# Search for the pressure that gives LaZn2 (P6/mmm) the wanted density

At which pressure does the density of LaZn2 (P6/mmm) reach 7.177 g/cm³, within 0.020 g/cm³? This was determined with PBEsol calculations in VASP. At 0, 1, 2, 3 and 4 GPa, and at no other setting, runs could be performed.

The search begins at 0 GPa, where the result is 6.954 g/cm³. It is known that pressure raises the density. With the current value too low, 1 GPa is chosen next and yields 7.075 g/cm³. Next, 2 GPa is chosen as the available setting nearest to 1.8 GPa, where a straight line through the last two results meets the target. It gives 7.189 g/cm³. This lies within the tolerance, so the search ends here.